Which of these 9 films with (100) faces that contain selenium has an ionisation energy of 5.66 eV, within 0.05 eV? To find out, I calculate the ionisation energy for one candidate at a time with HSE06@PBE in GPAW. Before these calculations, the structures had been relaxed with PBEsol.

We already have the band gap of each candidate from earlier calculations. I have listed them here:

| candidate | crystal structure | film | band gap (eV) |
|---|---|---|---|
| GePbSeS(100) | Pmn2_1 | 8.0 Å | 1.38 |
| Mg2HgTe2Se(100) | Imm2 | 6.7 Å | 2.32 |
| Cd3Te2Se(100) | Imm2 | 4.5 Å | 2.71 |
| Pb6SeS5(100) | C2/m | 12.6 Å | 1.44 |
| Zn2HgSe3(100) | Imm2 | 6.1 Å | 2.34 |
| Pb3TeSeS(100) | I4mm | 8.7 Å | 1.16 |
| Pb2SeS(100) | P4/nmm | 8.6 Å | 1.57 |
| Ga2SeS(100) | Pmn2_1 | 5.6 Å | 0.98 |
| NaInTeSe(100) | C2/m | 4.0 Å | 2.94 |

The choice was guided by earlier results for films with (100) faces that contain selenium, where those with a larger band gap mostly had a higher ionisation energy.

Starting with Pb6SeS5(100), the result was 4.80 eV. That is too low, so the next candidate has a larger band gap: Mg2HgTe2Se(100), with 2.32 eV. It gave 5.84 eV. That is too high, so the next candidate has a smaller band gap: Pb2SeS(100), with 1.57 eV. It gave 4.88 eV. The short version is that the search found nothing. Its guiding rule and the values we have so far point to a band gap between 1.57 eV and 2.32 eV for the crystal we are after. Among the candidates still untried, none has a value in that interval. Of everything we computed, Mg2HgTe2Se(100) was nearest, at 5.84 eV.